This search targets a mean nearest-neighbour distance of 2.0324 Å, within 0.0050 Å, for GaBP2 (P-4m2), varying the pressure. All runs use PBE in GPAW. Calculations are available only at the following settings: 0, 5, 10, 15 and 20 GPa.

The first run, at 10 GPa, gives 2.0734 Å.

It is known that pressure usually brings the atoms closer together. As the value was too high, the search moved to 15 GPa, and the result was 2.0504 Å.

A linear estimate based on the last two runs points to about 18.9 GPa, and the nearest available setting, 20 GPa, yields 2.0303 Å.

The result agrees with the target of 2.0324 Å within the tolerance, so no further runs were made.